Finding a crystal of the desired mean nearest-neighbour distance among crystals of space group Immm that contain oxygen

Calculations with MACE-MPA-0 in MACE 0.3.16 were made one candidate at a time to find which of 11 crystals of space group Immm that contain oxygen had a mean nearest-neighbour distance of 2.226 Å, with a tolerance of 0.010 Å. The values of the mean atomic mass, known in advance for each candidate, are collected below.

| candidate | mean atomic mass (u) |
|---|---|
| SiGe3O8 | 31.2 |
| Ti3SnO8 | 32.5 |
| HfNb3O8 | 48.8 |
| Mg2CdO3 | 34.8 |
| Ba2CuO3 | 64.4 |
| Zr3SnO8 | 43.4 |
| ZnSn2O3 | 58.5 |
| Hf2SiGeO8 | 48.8 |
| BaY2NiO5 | 50.4 |
| Ce2ZrO6 | 51.9 |
| Pt2RhIrO8 | 67.8 |

The selection was guided by earlier results for crystals of space group Immm that contain oxygen, in which the mean nearest-neighbour distance was mostly larger where the mean atomic mass was higher. The first candidate was HfNb3O8, whose mean nearest-neighbour distance came out at 2.054 Å. Too low a value led to Ba2CuO3, whose mean atomic mass of 64.4 u was higher. The calculation gave 2.220 Å. After two runs, Ba2CuO3 was found to meet the target, with 2.220 Å.